Here is our question. Which of 9 crystals of space group I-42d that contain nitrogen has a density of 4.39 g/cm³, within 0.10 g/cm³? We calculate the density for one candidate at a time, using SevenNet-0 in SevenNet 0.13.0.

Here are the candidates with their mean atomic mass. These values are known in advance.

| candidate | mean atomic mass (u) |
|---|---|
| B2PN | 16.7 |
| BeGeN2 | 27.4 |
| MgSiN2 | 20.1 |
| MgGeN2 | 31.2 |
| Si2GeN4 | 26.4 |
| Si2PbN4 | 45.6 |
| ZrSi2N4 | 29.1 |
| BeSiN2 | 16.3 |
| HfSi2N4 | 41.5 |

We can use earlier results for crystals of space group I-42d that contain nitrogen. In these, a higher mean atomic mass usually comes with a higher density. So the mean atomic mass helps us choose.

The first candidate is MgSiN2. Its density comes out as 3.09 g/cm³. This falls short of the target. Next we look for a higher mean atomic mass. We take MgGeN2, whose mean atomic mass is 31.2 u. It yields 4.30 g/cm³. The target is reached with MgGeN2. Its calculated value is 4.30 g/cm³. We used two runs in total.